Goal: find the pressure at which Be2Si (Fm-3m) has a shortest interatomic distance of 2.092 Å, within 0.010 Å. We use r2SCAN calculations in the unnamed plane-wave code. The data set covers -2, -1, 0, 1.8, 4.2, 9, 18, 30, 45 and 60 GPa and no other settings.

The search begins at 0 GPa, with a result of 2.288 Å. Because pressure usually brings the atoms closer together, a value that is too high calls for a move to 18 GPa. The run with 18 GPa gives 2.183 Å.

A linear estimate places the target at about 33.6 GPa. So the next run is at 30 GPa, which gives 2.135 Å. The last two runs give a linear estimate of about 40.7 GPa. The next run is at 45 GPa, the nearest available setting. It gives 2.086 Å. That is within the tolerance. In total the search took four runs.